At which biaxial strain in the (0001) plane does C (P6_3/mmc) reach a mean nearest-neighbour distance of 1.4462 Å, to within 0.0020 Å? This is settled by GFN1-xTB calculations run in tblite 0.8.0. Of all possible settings, only 0, +1, +2 and +3 % can be used in a run.

At 0 %, the first calculation returns 1.4190 Å.
Result too low at this point. It is known that stretching a crystal usually moves its atoms apart. Following that, +2 % was tried and gave 1.4474 Å.
That is within tolerance, so the search stops here.
By interpolation, the setting for exactly 1.4462 Å is about +1.92 %.